Here is the question. At which biaxial strain in the (001) plane does the minimum direct gap of InS (Pnnm) reach 1.786 eV, within 0.010 eV? We answer it with r2SCAN calculations in the unnamed code. One point on the geometry. The structures come from an earlier relaxation with PBEsol. The catch is that runs exist for -2.25, -1.5, -0.75 and 0 % and for nothing in between.

The search begins at 0 %, which gives 1.974 eV.

With the extreme setting yielding an excessive value in the first run, the remaining candidates all lie on a single side. The subsequent calculation at -0.75 % returns 1.883 eV.

Draw a straight line through the last two runs. It hits the target at about -1.55 %. The nearest setting we can use is -1.5 %, and it gives 1.786 eV.

This meets the target 1.786 eV within the tolerance. No more runs are needed.